Goal: find, among 12 sheets that contain selenium, a crystal whose interlayer binding energy is 0.382 J/m² give or take 0.010 J/m². Method: PBE+D3(BJ), code: VASP, one crystal per run. Before starting, it helps to have the layer spacing of each candidate at hand. These values come from earlier calculations:

```
candidate                           form  layer spacing (Å)
Sc2CdSe4            parallel, Se over Se             13.691
Al2SeS            turned 180°, Se over S              8.575
GaInSeS       parallel, Se over a hollow              8.041
ZrTeSe              parallel, Se over Se              6.364
InSe             turned 180°, Se over In              8.386
BiSbSe3    parallel, Se over a deeper Se              9.467
Al2TeSe             parallel, Se over Te              8.993
TaSe2            turned 180°, Se over Se              6.837
InAuSe2          turned 180°, Au over Au              7.173
HfSe2               parallel, Se over Hf              6.271
GaSbSe2S             parallel, Se over S              9.881
WSe2       turned 180°, Se over a hollow              6.501
```

Earlier results for sheets that contain selenium show that those with a larger layer spacing mostly have a lower interlayer binding energy. We use this to guide the choice among the candidates.

For ZrTeSe, the first candidate, the interlayer binding energy is 0.470 J/m².

To bring the value down we choose a larger layer spacing: GaInSeS has 8.041 Å and gives 0.295 J/m².

A linear estimate from the last two results points to a layer spacing of about 7.207 Å. The closest remaining candidate is InAuSe2, at 7.173 Å. It gives 0.269 J/m².

This goes against our rule of thumb: InAuSe2 took us away from the target. So the layer spacing is only a rough guide, and the search goes on. Since we fell short, we look for a smaller layer spacing. WSe2, at 6.501 Å, gives 0.504 J/m².

From the two latest results, a straight line gives a layer spacing of roughly 6.850 Å. Among those left, TaSe2 is nearest with 6.837 Å, and its result is 0.381 J/m².

That is close enough to 0.382 J/m², and this crystal is the one we were after.